Finding the share of N replaced by P at which MgZnSi2N4 (P2_1) reaches a target volume per atom

Finding the share of N replaced by P at which the volume per atom of MgZnSi2N4 (P2_1) is 15.896 Å³, within 0.500 Å³, took several PBE calculations in the unnamed plane-wave code, which I describe below. Bear in mind that the calculations can be set up at 0, 37.5, 62.5, 75 and 100 % and at no other settings.

At 0 %, the first calculation came out at 10.700 Å³.

With the first run at the very end of the range and its value too low, there was just one direction left to go. 62.5 % came next and gave 16.178 Å³. Since this lies within the tolerance, the search was complete after two runs.